The density of ZnSe (zinc blende) is to be brought to 5.329 g/cm³, within 0.009 g/cm³, by choosing the biaxial strain in the (001) plane. Each run is a PBEsol calculation in GPAW 26.7.0. Restrict the search to -2, -1, 0, +1 and +2 %, since these are the only settings at which runs can be carried out.

The first run, at 0 %, gives 5.371 g/cm³.

So far the result is too high, and stretching a crystal usually lowers its density. This points to +1 %, where we obtain 5.330 g/cm³.

This is within the tolerance of the target, so the search ends here.